**Which of the crystals of space group I-42d has the band gap we are after?**

The task is to find, among 10 crystals of space group I-42d, a crystal whose band gap is 1.189 eV within 0.100 eV. We use LDA in VASP 6.6.1 and calculate one candidate after the other.

The table below lists the mean nearest-neighbour distance for each candidate, taken from earlier calculations.

```json
[
  {"candidate": "CdGeP2", "mean nearest-neighbour distance (Å)": 2.378},
  {"candidate": "Si2PbN4", "mean nearest-neighbour distance (Å)": 1.795},
  {"candidate": "TiCdN2", "mean nearest-neighbour distance (Å)": 1.988},
  {"candidate": "CdGeAs2", "mean nearest-neighbour distance (Å)": 2.479},
  {"candidate": "CuBiN2", "mean nearest-neighbour distance (Å)": 2.036},
  {"candidate": "HfSi2N4", "mean nearest-neighbour distance (Å)": 1.777},
  {"candidate": "SiO2", "mean nearest-neighbour distance (Å)": 1.613},
  {"candidate": "CaTiN2", "mean nearest-neighbour distance (Å)": 2.020},
  {"candidate": "CuBSe2", "mean nearest-neighbour distance (Å)": 2.136},
  {"candidate": "ZnSnSb2", "mean nearest-neighbour distance (Å)": 2.650}
]
```

Earlier results tell us something useful here: among crystals of space group I-42d, the band gap is mostly smaller when the mean nearest-neighbour distance is larger. The choice of candidates follows this trend.

First we calculate CdGeAs2 and obtain 0.000 eV.

Since we are below the target, we move to a smaller mean nearest-neighbour distance and try CdGeP2, with a mean nearest-neighbour distance of 2.378 Å. This gives 0.821 eV.

That is too low, so the next candidate should have a smaller mean nearest-neighbour distance: CuBSe2, with 2.136 Å. It gives 1.341 eV.

This is where the search stops without a match. Going by the results so far and the rule we used to pick candidates, the crystal we want should have a mean nearest-neighbour distance between 2.136 Å and 2.378 Å. None of the untried candidates falls in that window. The closest we got was CuBSe2, with 1.341 eV.